Target: a mean nearest-neighbour distance of 2.1513 Å, within 0.0005 Å, for HfTiPb2O6 (Fm-3m). Setting varied: biaxial strain in the (001) plane. Method: PBEsol in Quantum ESPRESSO 7.5. The accessible settings are limited to 0, +0.75, +1.5 and +2.25 %.

The search starts at 0 %, which gives 2.1409 Å.

So far the result is too low. Because stretching a crystal usually moves its atoms apart, the search moves to +0.75 %. The result there is 2.1439 Å.

By a linear estimate the target lies at about +2.60 %. The run at +2.25 %, the nearest setting, gives 2.1511 Å.

This is within the tolerance, so the search ends.